## Finding the number of layers that gives SnSeS (P3m1) a chosen minimum direct gap

I tried to determine the number of layers at which SnSeS (P3m1) reaches a minimum direct gap of 1.00 eV, allowing a deviation of 0.02 eV. All runs were done with PBE+D3(BJ) in Quantum ESPRESSO. My calculations are limited to the settings 1, 2, 3 and 4 layers.

I began with a run at 2 layers, which gave 1.15 eV. With the value too high and only one point so far, I needed a second run to see the trend. At 1 layer I got 1.35 eV. Since the value moved away from the target, I turned around and tried 3 layers, which gave 1.05 eV. Since the change was in the right direction but too small, I continued to 4 layers and got 0.99 eV. Since this lies within the tolerance, I took it as the final result and stopped.